The question for Ta2O5 (Cmmm) is at which biaxial strain in the (100) plane its minimum direct gap reaches 3.46 eV, within 0.01 eV. We answer it with MVS calculations in VASP. We did not relax the structures in this step. That had already been done with HSE06. The choice is restricted to the settings we can actually run, which are 0, +1.2, +2.4 and +3.6 %.

At 0 %, the first result is 3.63 eV.

Run one was already at the end of the range, and the value was too high. That leaves one direction to go, so the next run used +1.2 %. Result: 3.55 eV.

The straight line through the two most recent runs hits the target around +2.5 %. At +2.4 %, the nearest available setting, we get 3.46 eV.

That result is within the tolerance, which wraps up the search after three runs.